The task is to find the biaxial strain in the (0001) plane that gives ZnCdSi2O6 (R3) a density of 5.270 g/cm³, to within 0.020 g/cm³. The density is calculated with PBEsol in VASP 6.6.1. Only the settings 0, +1.5, +3 and +4.5 % can be computed.

A first calculation at 0 % gives 5.586 g/cm³. At this stage the value is too high. Because stretching a crystal usually lowers its density, the search moves to +1.5 %. The result is 5.476 g/cm³.

A straight line through the last two runs reaches the target at about +4.3 %. The nearest available setting is +4.5 %, and it gives 5.265 g/cm³. The tolerance is satisfied. The search therefore ends.